A hunt through crystals of three elements for a given band gap

We have 15 crystals of three elements and want one with a band gap of 4.5 eV, give or take 0.2 eV. Each candidate gets its own r2SCAN+D3(BJ)-ATM calculation in the unnamed plane-wave code.

The following table collects the formation energy of each candidate, as known from earlier calculations.

| candidate | structure | formation energy (eV/atom) |
|---|---|---|
| Ag8S3O | F-43m | -0.0508 |
| Al3InO6 | R-3 | -2.8917 |
| Ti3WO8 | Immm | -2.9988 |
| CsCd4P3 | R-3m | -0.2902 |
| Hg4TeSe3 | P-43m | -0.2205 |
| YAuO2 | R-3m | -2.4650 |
| RbTaO3 | cubic perovskite | -2.8689 |
| BaZrO3 | I4/mcm | -3.6416 |
| NbMoSe4 | Cm | -0.8617 |
| ThLuAl6 | P-6m2 | -0.4083 |
| AlInO3 | R3c | -2.5572 |
| V2Pd3S8 | P-3m1 | -0.7369 |
| InHO | Fddd | -0.8922 |
| As4S3O3 | C2 | -0.6744 |
| ZrHfO4 | Pc | -3.7896 |

Earlier data on crystals of three elements suggest that the formation energy and the band gap move apart: a higher formation energy mostly comes with a smaller band gap. The choice of candidates follows this. The search starts with Hg4TeSe3. Its band gap is 0.0 eV. The result falls short. The next candidate, ZrHfO4, has a lower formation energy of -3.7896 eV/atom and yields 4.5 eV. This is the crystal the search is after, found after two runs.